Target formation energy of Ni2SiGe (P2_1/m): determination of the share of Ni replaced by Pt

Target: a formation energy of −0.46 eV/atom for Ni2SiGe (P2_1/m), within 0.01 eV/atom, set by share of Ni replaced by Pt. Runs use PET-OMat-S in UPET. Settings other than 0, 25, 50, 75 and 100 % are not available.

The first run, at 100 %, gives −0.57 eV/atom.

The first run sat at one end of the settings and fell short of the target. Only one side is left to search, so 75 % comes next, with −0.53 eV/atom.

By a straight line through the last two results, the target lies at about 31 %. Run at the nearest setting, 25 %: −0.42 eV/atom.

A linear estimate from the last two runs puts the target near 43 %. The closest setting available is 50 %, which gives −0.46 eV/atom.

This meets the target within the tolerance, and no further runs are needed.